# A search over the strain along [110] under uniaxial stress for a wanted volume per atom of SrC2 (I4/mmm)

Target: a volume per atom of 19.494 Å³ for SrC2 (I4/mmm), within 0.020 Å³, reached by adjusting the strain along [110] under uniaxial stress. Method: CHGNet 0.3.0, in the chgnet package. We can perform runs at -2, -1, 0, +1 and +2 %, but at no other settings.

At +1 %, the starting point, the calculation gives 19.373 Å³.
Because stretching a crystal usually gives it more volume, a result that is too low tells us which side to search next. The protocol takes +2 % and obtains 19.483 Å³.
The deviation from the target is now within the tolerance. The search therefore ends after two runs.